Strain along [110] under uniaxial stress required for a target maximum zone-centre phonon frequency without LO shift in Ca2SiO4 (I4/mmm)

Sought: the strain along [110] under uniaxial stress that gives Ca2SiO4 (I4/mmm) a maximum zone-centre phonon frequency without LO shift of 732.64 cm⁻¹ ± 1.00 cm⁻¹. Method: r2SCAN. Program: the unnamed code. Calculations are available only at 0, +0.8, +1.6 and +2.4 %.

An initial calculation at +1.6 % gives 722.74 cm⁻¹. This is too low. The direction of the dependence is not yet known, so a second run is made at 0 %. It gives 742.00 cm⁻¹. By a linear estimate from the two latest runs, the target lies at about +0.78 %. The run is made at +0.8 %, the nearest possible setting, and gives 732.01 cm⁻¹. This satisfies the tolerance for the target value 732.64 cm⁻¹, and the search ends after three runs.